Crystals with the spinel structure that contain oxygen: a search on lattice parameter a

This page tracks a search among 10 crystals with the spinel structure that contain oxygen. The goal is a lattice parameter a of 8.8659 Å, give or take 0.0300 Å. Candidates are calculated one by one with MACE-MPA-0 in MACE.

For all candidates, the mean atomic mass is known in advance:

```
candidate  mean atomic mass (u)
Cu2SnO4                    44.3
AlFe2O4                    29.0
CdNi2O4                    42.0
HfFe2O4                    50.6
In2CdO4                    58.0
Al2CuO4                    25.9
ZnIn2O4                    51.3
CuRh2O4                    47.6
MgCo2O4                    29.5
CdFe2O4                    41.2
```

For crystals with the spinel structure that contain oxygen, earlier results link mean atomic mass and lattice parameter a. A higher mean atomic mass usually means a larger lattice parameter a. The choice follows that link. The search begins with CuRh2O4, which gives 8.6154 Å. The value falls short. In2CdO4 has a higher mean atomic mass, namely 58.0 u. We calculate it and get 9.3198 Å. A straight line through the last two points hits the target near a mean atomic mass of 51.3 u. The best remaining match is ZnIn2O4, at 51.3 u. Its result is 9.0457 Å. This is too high. So we pick a crystal with a lower mean atomic mass: HfFe2O4, at 50.6 u. It gives 8.8923 Å. The result is close enough to the target. So this crystal is the one we wanted.